Question: which of 11 films that contain tin has an ionisation energy of 4.679 eV, within 0.060 eV? The ionisation energy is calculated with PBE in the unnamed plane-wave code, one candidate at a time.

Earlier calculations give the following values of the band gap for the candidates.

| candidate | crystal structure | film | band gap (eV) |
|---|---|---|---|
| BeCdSn2P4(100) | I-4 | 11.3 Å | 0.9 |
| Sn4PbTe4Se(110) | I4mm | 6.4 Å | 0.6 |
| SiGeSn(010) | Cm | 8.4 Å, H-capped | 1.1 |
| Ge2SnPb3C2(11-20) | P3m1 | 4.1 Å | 0.5 |
| ZnSnO3(001) | C2/m | 7.6 Å | 1.7 |
| Sr2ZrSnO6(100) | P4/mbm | 5.8 Å | 2.7 |
| Si2Sn(11-20) | P3m1 | 8.3 Å, H-capped | 1.2 |
| HgSnCO(11-20) | R3m | 3.6 Å | 0.7 |
| Si2GeSn(11-20) | P3m1 | 10.3 Å, H-capped | 1.1 |
| Ge2Sn2C(010) | Cm | 7.9 Å | 0.2 |
| Cs2SnI6(111) | Fm-3m | 13.9 Å | 0.5 |

Trend for films that contain tin from earlier results: larger band gap, mostly higher ionisation energy. The search follows this trend.

Starting with ZnSnO3(001) gives 7.668 eV. Too high. Moving to a smaller band gap, Ge2SnPb3C2(11-20) (0.5 eV) is calculated next and gives 4.522 eV. The straight line through the two latest results reaches the target near a band gap of 0.6 eV. The nearest candidate left is Sn4PbTe4Se(110), at 0.6 eV, which gives 4.123 eV. The rule fails for Sn4PbTe4Se(110), whose result is further from the target. The band gap is not all that counts. Since the result falls short of the target, the search turns to SiGeSn(010), whose band gap is larger, at 1.1 eV. Its result is 4.656 eV. With a deviation from 4.679 eV inside the tolerance, this crystal is the one sought.